# Setting the pressure to obtain a target band gap for ScInO3 (R3c)

The task is to find the pressure at which ScInO3 (R3c) has a band gap of 3.314 eV, to within 0.020 eV, using calculations with PBEsol in VASP. For this task, the runs have been set up at 0, 5, 10, 15 and 20 GPa and at no other settings.

As a starting point we take 0 GPa, and the result is 2.816 eV. Run one took an extreme setting and fell short. Settings on one side are all that is left. Trying 5 GPa gives 2.965 eV. A linear estimate from the last two runs puts the target at roughly 16.7 GPa. The nearest setting available is 15 GPa, which gives 3.207 eV. The linear estimate based on the last two runs is about 19.4 GPa. Since 20 GPa is the nearest setting we have, we run there and find 3.301 eV. This meets the target of 3.314 eV within the tolerance, and the search is complete.